The task is to find the thickness of a hydrogen-capped film with (10-10) faces that brings the band gap of Ge (P6_3/mmc) to 0.96 eV, within 0.05 eV, using r2SCAN+D3(BJ) in the unnamed code. These calculations start from structures relaxed earlier with another method, namely r2SCAN. Our options for the calculation are 3.5, 6.9, 10.4 and 13.9 Å. Any answer has to be one of these.

First we try 3.5 Å, which gives 1.90 eV.

Look at where we started: an end of the range, and the value was already too high. Only one direction is left, so we go to 10.4 Å, which gives 0.98 eV.

Close enough to 0.96 eV, and the search ends after two runs.